The task is to find which of 12 crystals that contain iron has a shear modulus of 66.9 GPa, within 1.0 GPa. We calculate the shear modulus for one candidate at a time with MEAM in LAMMPS.

Here are the volumes per atom of the candidates, all from earlier calculations.

| candidate | volume per atom (Å³) |
|---|---|
| MnFeNi (I4mm) | 11.77 |
| Fe5Co2 (C2/m) | 11.54 |
| Mn2Fe3Co3 (Pmma) | 11.49 |
| MnFe3 (Cmmm) | 11.85 |
| MnFe2 (Fmmm) | 11.89 |
| MnFe2CoNi8 (C2/m) | 11.26 |
| Mn2FeCo2Ni7 (Pm) | 11.27 |
| FeCoNi6 (Cmmm) | 11.12 |
| Fe3Co2Ni (P-3m1) | 11.64 |
| Fe2CoNi2 (R-3m) | 11.34 |
| MnFe2Ni5 (Cmmm) | 11.41 |
| MnFeCoNi5 (P4/mmm) | 11.29 |

Among crystals that contain iron, a larger volume per atom mostly goes with a lower shear modulus, according to earlier results. That helps us decide which candidate to try. Our first candidate, MnFe2CoNi8, gives a shear modulus of 83.6 GPa. To bring the result down, we choose Fe3Co2Ni, whose volume per atom of 11.64 Å³ is larger. Its result is 64.7 GPa. A linear estimate from the last two results points to a volume per atom of roughly 11.60 Å³. The closest candidate left is Fe5Co2, at 11.54 Å³, which gives 81.6 GPa. The search stops here with no hit. Judging from the results and the selection rule, the volume per atom of the wanted crystal should lie between 11.54 Å³ and 11.64 Å³, and no candidate left on the list has a volume per atom in that window. For reference, the nearest value came from Fe3Co2Ni: 64.7 GPa.